Finding a crystal with a given shear modulus among crystals of space group P-4m2

Which of 8 crystals of space group P-4m2 has a shear modulus of 28.82 GPa, within 2.00 GPa? We calculate the shear modulus with PET-OMAD-S in UPET, one candidate at a time.

We start from the mean nearest-neighbour distance of each candidate, which earlier calculations provide. The values are collected below.

| candidate | mean nearest-neighbour distance (Å) |
|---|---|
| SiPb3 | 2.7867 |
| Be4Te3Se | 2.3659 |
| In3CuSb2S2 | 2.5640 |
| Si5Ge3 | 2.3805 |
| Hg4Se3S | 2.6159 |
| Hf2ZnCuSi4 | 2.5619 |
| Ni2HN | 1.7286 |
| KNaHgTe2 | 3.0682 |

To choose the next candidate, we use a trend seen in earlier results for crystals of space group P-4m2: those with a larger mean nearest-neighbour distance mostly have a lower shear modulus.

First we calculate SiPb3 and obtain 10.71 GPa. That is too low, so the next candidate should have a smaller mean nearest-neighbour distance: Hf2ZnCuSi4, with 2.5619 Å. It gives 83.29 GPa. A straight line through the last two results puts the target at a mean nearest-neighbour distance of about 2.7306 Å. Of the remaining candidates, Hg4Se3S (2.6159 Å) comes nearest, and it gives 13.63 GPa. The result is below the target. We therefore pick a crystal with a smaller mean nearest-neighbour distance, In3CuSb2S2 (2.5640 Å), and get 19.39 GPa. This is where the search stops without a match. Going by the results so far and the rule we used to pick candidates, the crystal we want should have a mean nearest-neighbour distance between 2.5619 Å and 2.5640 Å. None of the untried candidates falls in that window. The closest we got was In3CuSb2S2, with 19.39 GPa.